# Search over strain along [0001] under uniaxial stress for a target volume per atom in Si3Ge (P3m1)

We have been determining, by calculation with PBE in GPAW, which strain along [0001] under uniaxial stress gives Si3Ge (P3m1) a volume per atom of 21.38 Å³ to within 0.02 Å³. The set of settings we were able to run comprises -1.6, -0.8, 0, +0.8 and +1.6 % and nothing else.

A first run at 0 % yielded 21.26 Å³. The value obtained so far was too low, and since stretching a crystal usually gives it more volume, the search moved to +0.8 %, which gave 21.38 Å³. That is close enough to the target of 21.38 Å³, and no further runs were needed.